**Finding the biaxial strain in the (0001) plane that gives GaIn2Sb3 (P3m1) a chosen mean nearest-neighbour distance**

We searched for the biaxial strain in the (0001) plane that gave GaIn2Sb3 (P3m1) a mean nearest-neighbour distance of 2.7577 Å, within 0.0010 Å. The calculations used PBEsol in VASP 6.6.1. The available settings were 0, +1, +2 and +3 %. No others could be used.

At 0 %, the first run gave 2.7351 Å. The current value was too low. The next step followed from the fact that stretching a crystal usually moves its atoms apart. We chose +1 %. It gave 2.7464 Å. The linear estimate from the last two runs was about +2.0 %. The nearest setting we could use was +2 %. There the value was 2.7572 Å. That met the tolerance. The search was over after three runs.